This search looks for the biaxial strain in its plane at which WTeSe (single layer) has a minimum direct gap of 1.79 eV, within 0.03 eV. Each run uses PBEsol in VASP. Runs are available only at -2, -1, 0, +1 and +2 %.

The search starts at 0 %. The result is 1.49 eV. This is too low. One run does not show which way to go, so a second run is made at -1 %. It gives 1.64 eV. A straight line through the last two results meets the target near -2.0 %. The run at -2 % gives 1.78 eV. This value lies close enough to the target of 1.79 eV. The search is complete.